The question is at which pressure the volume per atom of SrCaZr2O6 (P4/mmm) reaches 14.245 Å³, within 0.060 Å³. I answered it with rigid-ion Morse calculations in LAMMPS. Only the following settings are available for the runs: 0, 5, 10, 15 and 20 GPa.

The first run, at 15 GPa, gives 13.267 Å³. At this point the result is too low. The physics helps here: pressure lowers the volume per atom. So 5 GPa is the sensible next step, and it returns 13.847 Å³. From the last two results, a straight line hits the target at roughly -1.9 GPa. The nearest setting, 0 GPa, gives 14.205 Å³. That meets the target within the tolerance, and the search ends here.